The question is which share of Pb replaced by Ta brings the formation energy of SiGe4Pb3 (P-43m) to 0.68 eV/atom, within 0.03 eV/atom. Calculations with PBE in the unnamed plane-wave code answer it. The set of possible settings is limited to 0, 33.3, 66.7 and 100 %.

Run one is at 33.3 %. It gives 0.47 eV/atom.
The value is too low, and one run gives no direction. So the next run is at 100 %. It gives 0.87 eV/atom.
A straight line through the last two results points to roughly 68 %. The next run uses 66.7 %, the nearest setting. It yields 0.66 eV/atom.
This is close enough to 0.68 eV/atom. The search is complete.